The task is to pick from 13 crystals of space group Fd-3m one whose Fermi velocity is 11.6 ×10⁵ m/s, to within 0.3 ×10⁵ m/s. I run PBEsol calculations in SIESTA for one candidate after another.

For every candidate the mean atomic mass is known beforehand:

```
candidate  mean atomic mass (u)
ZnAu                     131.18
LiCd                      59.67
ZnAg                      86.62
LiIn                      60.88
LiSi                      17.51
CdAg                     110.14
NaSb                      72.38
MgZn                      44.84
AlAg                      67.43
InAg                     111.34
NaIn                      68.91
ZnCd                      88.89
NaAu                     109.98
```

In earlier results for crystals of space group Fd-3m, the Fermi velocity is mostly higher when the mean atomic mass is higher. This tells me which candidate to try. My first choice is NaAu, which gives 7.8 ×10⁵ m/s. The result is below the target. Next I try InAg, whose mean atomic mass is higher (111.34 u), and obtain 11.4 ×10⁵ m/s. This is the crystal I was looking for, found after two runs.